Calculations with PBE+D3(BJ), done in the unnamed plane-wave code, are used to find the pressure at which the density of BN (P6_3/mmc) comes to 3.10 g/cm³, within a tolerance of 0.06 g/cm³. For reference, the available settings are 0, 1.8, 9, 18, 30, 45 and 60 GPa, and no others.

Starting at 0 GPa, the calculation gives 2.29 g/cm³. The current value is too low. From physics, pressure raises the density, so the search steps to 18 GPa. This gives 2.89 g/cm³. A linear estimate based on the two most recent runs points to about 24.3 GPa. Running at the nearest setting, 30 GPa, gives 3.11 g/cm³. The result meets the target within the tolerance, which ends the search after three runs.